Which crystal has a minimum direct gap of 4.78 eV, within 0.08 eV? There are 8 crystals of space group R3 that contain oxygen to choose from. We calculate the minimum direct gap for one at a time, with G0W0@PBE in VASP. All structures were first relaxed. This was done with PBE.

The mean atomic mass of each candidate is already known. It is listed below.

| candidate | mean atomic mass (u) |
|---|---|
| ScAlBi2O6 | 58.6 |
| ScGa2BiO6 | 48.9 |
| Sc2AlGaO6 | 28.3 |
| Y3ScO6 | 40.8 |
| ScGa3O6 | 35.0 |
| Al3GaO6 | 24.7 |
| YGa2BiO6 | 53.3 |
| LaGa2BiO6 | 58.3 |

To choose, we look at earlier results for crystals of space group R3 that contain oxygen. There, a smaller minimum direct gap mostly goes with a higher mean atomic mass.

For ScAlBi2O6, the first candidate, we get 3.92 eV. Too low. We move to a lower mean atomic mass and choose ScGa2BiO6 (48.9 u). This gives 4.31 eV. A straight line through the last two results puts the target at a mean atomic mass of about 37.2 u. Of the crystals left, ScGa3O6 comes nearest, with 35.0 u. It gives 4.74 eV. The search ends here, since this crystal is the one we looked for.